Here we have 9 crystals that contain zinc. We want one whose maximum atomic spin moment is 1.283 μB, give or take 0.200 μB. The runs use PBEsol in PySCF 2.15.1, one candidate at a time. For each candidate, earlier calculations provide the density of states near the Fermi level. The following table collects them.

| candidate | DOS within 0.2 eV of the Fermi level (states/eV per atom) |
|---|---|
| EuZn2Sb2 (P-3m1) | 0.1 |
| VZn4N4 (P-43m) | 0.4 |
| ZnFe3C (Pm-3m) | 0.7 |
| EuZn2BiP (P3m1) | 0.2 |
| ZnCo3C (Pm-3m) | 0.7 |
| GdZn2 (cubic Laves) | 0.6 |
| EuZn2SbP (P3m1) | 0.1 |
| TmZn (CsCl type) | 5.6 |
| EuZn2AsP (P3m1) | 0.1 |

We choose the next candidate with a rule from earlier results. For crystals that contain zinc, the maximum atomic spin moment is mostly smaller when the density of states near the Fermi level is higher.

First we calculate EuZn2AsP. Its maximum atomic spin moment is 6.960 μB.

Too high. We need a higher density of states near the Fermi level, so we take TmZn (5.6 states/eV per atom). It gives 1.320 μB.

It is within the tolerance, so the search ends with this crystal.